Calculations with VASP, using PBE+U, are performed candidate by candidate in order to find which of 15 crystals of space group P4_2nm has a formation energy of −2.934 eV/atom, within 0.030 eV/atom. Each candidate's mean atomic mass is known from the outset and appears in the table that follows.

<table>
<tr><th>candidate</th><th>mean atomic mass (u)</th></tr>
<tr><td>VMnInO6</td><td>35.19</td></tr>
<tr><td>MnAgRhF6</td><td>42.19</td></tr>
<tr><td>LiZnCoF6</td><td>27.25</td></tr>
<tr><td>NaMnCuF6</td><td>28.38</td></tr>
<tr><td>CoNiCuF6</td><td>32.80</td></tr>
<tr><td>VCrFeO6</td><td>28.31</td></tr>
<tr><td>V2SbO6</td><td>35.52</td></tr>
<tr><td>NbVInO6</td><td>39.41</td></tr>
<tr><td>VFeAgF6</td><td>36.52</td></tr>
<tr><td>VCrBiO6</td><td>45.32</td></tr>
<tr><td>CrMoBiO6</td><td>50.32</td></tr>
<tr><td>LiVNiF6</td><td>25.62</td></tr>
<tr><td>CrFeAgF6</td><td>36.63</td></tr>
<tr><td>NaCrCoF6</td><td>27.55</td></tr>
<tr><td>MnNiAgF6</td><td>37.28</td></tr>
</table>

For crystals of space group P4_2nm, previous results indicate that the formation energy tends to be higher when the mean atomic mass is higher. This tendency informs which candidate is tried.

1. The first candidate is VFeAgF6, whose formation energy comes out at −2.546 eV/atom.
2. This is too high, so a crystal with a lower mean atomic mass is taken next: NaCrCoF6, whose mean atomic mass is 27.55 u. It gives −2.833 eV/atom.
3. As the result exceeds the target, the next candidate should have a lower mean atomic mass. LiVNiF6, with 25.62 u, yields −2.949 eV/atom.

This is the crystal that was looked for, and no further candidates need be examined.